What strain along [1-100] under uniaxial stress gives Al2O3 (R-3c) the volume per atom we want?

The question here is which strain along [1-100] under uniaxial stress brings the volume per atom of Al2O3 (R-3c) to 8.55 Å³, within 0.01 Å³. We answer it with r2SCAN calculations in VASP 6.6.1. Results can be obtained for -1.6, -0.8, 0, +0.8 and +1.6 % and nothing in between.

A first calculation at 0 % yields 8.48 Å³.
With the current value too low, we can use a simple physical fact. Stretching a crystal usually gives it more volume. Following this, the search moves to +0.8 % and obtains 8.52 Å³.
The last two runs, joined by a straight line, reach the target at roughly +1.40 %. So the next run is at +1.6 %, the nearest setting available, giving 8.55 Å³.
With this result inside the tolerance, the search is complete after three runs.